Searching among crystals that contain oxygen for a chosen shear modulus

The search here runs through 11 crystals that contain oxygen, looking for a shear modulus of 97.3 GPa within 5.0 GPa. Each candidate is calculated in turn with PBEsol, using VASP 6.6.1. For every candidate, the formation energy is known from previous calculations:

| candidate | structure | formation energy (eV/atom) |
|---|---|---|
| Mg3ZnO4 | P4/mmm | -2.4670 |
| KNa5Au2O2 | I4/mmm | -0.7505 |
| HfTi2N2O | I4mm | -2.1297 |
| ZrSi2GeO8 | P2/m | -2.6096 |
| ScGaO3 | R32 | -2.7501 |
| GeSnO4 | I4_1md | -1.7372 |
| RbK2TaO8 | I-4 | -1.5160 |
| Ba2NaBrO6 | Fm-3m | -1.5657 |
| Zr2GeSnO8 | Cmm2 | -2.5706 |
| ScInCdO4 | R3m | -2.1351 |
| YTiO3 | cubic perovskite | -3.1151 |

Guided by earlier results for crystals that contain oxygen, the search relies on the finding that those with a higher formation energy mostly show a lower shear modulus. First up is HfTi2N2O, with a result of 134.4 GPa. Since the value is above the target, Ba2NaBrO6 follows, its formation energy of -1.5657 eV/atom being higher. It returns 52.2 GPa. A linear estimate aims at a formation energy of about -1.8751 eV/atom, and GeSnO4, at -1.7372 eV/atom, is the nearest candidate remaining. It gives 94.7 GPa. That matches the target of 97.3 GPa, so this crystal is the one sought.